Finding the share of N replaced by C that gives Ta4Nb2N3 (Cm) the wanted lattice parameter b

I want to know at which share of N replaced by C the lattice parameter b of Ta4Nb2N3 (Cm) comes to 9.17 Å, within 0.01 Å. To find out, I run r2SCAN calculations in VASP 6.6.1. I can only run the calculation at the following settings: 0, 33.3, 66.7 and 100 %.

The first run, at 33.3 %, gives 9.24 Å. The value so far is too high, but I do not yet know which way to go. A second run at 66.7 % gives 9.30 Å.

The value moved away from the target. Going the other way, to 0 %, I get 9.16 Å. The result is close enough to the target, so I end the search after three runs.

Here, in the order in which I made them, are all the runs discussed so far.

```
share replaced (%)  b (Å)
33.3                 9.24
66.7                 9.30
0                    9.16
```